At which thickness of a film with (100) faces does the mean nearest-neighbour distance of Ta8Pd (I4/mmm) come to 2.8224 Å, within 0.0040 Å? Calculations with MACE-MPA-0 in MACE 0.3.16 are used to answer this. Only the following settings can be computed: 4.8, 9.6, 14.4 and 19.3 Å.

At 14.4 Å, the first calculation gives 2.8152 Å. This is below the target, and one run does not show which direction raises it, so a second run is made at 19.3 Å. It gives 2.8249 Å. The result lies close enough to the target of 2.8224 Å, so no further run is needed.